Question: which of 9 crystals of four elements has a formation energy of -0.7730 eV/atom, within 0.1000 eV/atom? The formation energy is calculated with MACE-MPA-0 in MACE, one candidate at a time. From earlier calculations, the candidates have the following mean nearest-neighbour distances:

```
candidate           mean nearest-neighbour distance (Å)
Ba3HfTiO7 (I4mm)                                   2.22
Ce2AlRuO6 (P4/mmm)                                 2.05
Zn2Hg2PbS5 (Imm2)                                  2.47
Mg2ZnPbTe4 (R3m)                                   2.82
MnCo3Si3Pb (R3)                                    2.36
AlCd2CuSe4 (I-4)                                   2.50
ZrTi3NbN5 (I4mm)                                   2.11
LuScSi2O7 (C2)                                     1.73
ScIn3Fe2S8 (R-3m)                                  2.41
```

Earlier results for crystals of four elements show that a larger mean nearest-neighbour distance mostly goes with a higher formation energy, which guides the choice. First candidate: LuScSi2O7, with a formation energy of -3.3948 eV/atom. The result is too low. Next comes MnCo3Si3Pb, whose mean nearest-neighbour distance is larger (2.36 Å). It gives -0.1147 eV/atom. A straight line through the two latest results reaches the target at a mean nearest-neighbour distance of about 2.23 Å. Next is Ba3HfTiO7, the closest left at 2.22 Å, giving -3.2650 eV/atom. Search closed without a match. The results so far and the search rule place the wanted crystal at a mean nearest-neighbour distance between 2.22 Å and 2.36 Å, but none of the untried candidates falls in that range. The closest result was that of MnCo3Si3Pb, at -0.1147 eV/atom.